# Matching a set change in volume per atom among point defects in crystals that contain tellurium

Using PBE+D3(BJ) in VASP 6.6.1, candidates from 10 point defects in crystals that contain tellurium are calculated one after another until one has a change in volume per atom of 1.510 %, within 0.100 %.

Candidates and their distance to the site's neighbours, known from earlier calculations:

<table>
<tr><th>candidate</th><th>crystal structure</th><th>defect</th><th>mean distance to neighbours (Å)</th></tr>
<tr><td>TiWTe2S2</td><td>P-6m2</td><td>25% Cl</td><td>2.458</td></tr>
<tr><td>Al4TeSe2S</td><td>P3m1</td><td>Si-doped, +0.75% biaxial strain in the (0001) plane, cell of 32 atoms</td><td>2.433</td></tr>
<tr><td>NbWTeSe3</td><td>P3m1</td><td>Br-doped, cell of 24 atoms</td><td>2.620</td></tr>
<tr><td>Bi2TeSe</td><td>P3m1</td><td>S-doped, cell of 36 atoms</td><td>2.811</td></tr>
<tr><td>TiPtTe3S</td><td>Pm</td><td>Se-doped, cell of 24 atoms</td><td>2.595</td></tr>
<tr><td>HfWTe2S2</td><td>P-6m2</td><td>As-doped, cell of 24 atoms</td><td>2.536</td></tr>
<tr><td>InSb3Te4Se2</td><td>P1</td><td>P-doped, cell of 30 atoms</td><td>2.630</td></tr>
<tr><td>Sb2As2Te3Se3</td><td>R3m</td><td>I-doped, cell of 30 atoms</td><td>3.116</td></tr>
<tr><td>Bi2Sb4Te9</td><td>P-3m1</td><td>3.7% As</td><td>2.970</td></tr>
<tr><td>WMoTeS3</td><td>P3m1</td><td>Sb-doped, −1.5% biaxial strain in the (0001) plane, cell of 24 atoms</td><td>2.780</td></tr>
</table>

Earlier results for point defects in crystals that contain tellurium show that those with a larger distance to the site's neighbours mostly have a larger change in volume per atom. This guides the choice here.

1. The search starts with P-doped InSb3Te4Se2, which gives -1.494 %.
2. Too low. Next comes I-doped Sb2As2Te3Se3, with a larger distance to the site's neighbours of 3.116 Å, giving 1.572 %.

The match to 1.510 % identifies this crystal as the one sought. Two runs were made in all.